At what share of Bi replaced by Sc is the film height of Bi2TeSeS (single layer) equal to 6.446 Å, within 0.020 Å? LDA calculations in GPAW give the answer. The search is limited to 0, 25, 50 and 75 %, as runs at other settings are not possible.

First run: 50 %, result 6.676 Å. The result is too high, and a single run cannot tell which way to move. At 0 % it is 6.856 Å.

That step made things worse. At 75 %, on the opposite side, the result is 6.455 Å. This meets the target of 6.446 Å within the tolerance, and the search ends after three runs.